Using WC in SIESTA, we calculated the minimum direct gap of one candidate at a time, looking among 9 crystals of three elements for a value of 1.240 eV within 0.100 eV. Before these calculations, the crystal structures had been relaxed with r2SCAN. The known mean atomic mass of each candidate is given below.

```json
[
  {"candidate": "YGa3N4 (Cm)", "mean atomic mass (u)": 44.26},
  {"candidate": "HfWO5 (Pm)", "mean atomic mass (u)": 63.19},
  {"candidate": "YInN2 (C2/m)", "mean atomic mass (u)": 57.94},
  {"candidate": "HfCdO3 (I4/mcm)", "mean atomic mass (u)": 67.78},
  {"candidate": "ScTaO4 (P2/c)", "mean atomic mass (u)": 48.32},
  {"candidate": "Ga2HgSe4 (I-4)", "mean atomic mass (u)": 93.70},
  {"candidate": "Ga3AlN4 (Cm)", "mean atomic mass (u)": 36.52},
  {"candidate": "YScO3 (cubic perovskite)", "mean atomic mass (u)": 36.37},
  {"candidate": "AlAsO4 (I-4)", "mean atomic mass (u)": 27.65}
]
```

For crystals of three elements, earlier results indicated that a higher mean atomic mass mostly went with a smaller minimum direct gap. We used this to choose among the candidates.

For the first candidate, HfWO5, the calculation gave 1.671 eV.

Since the last result was too high, a candidate with a higher mean atomic mass was taken. For HfCdO3 (67.78 u), 1.228 eV was obtained.

The value was close enough to 1.240 eV, and the search stopped with this crystal.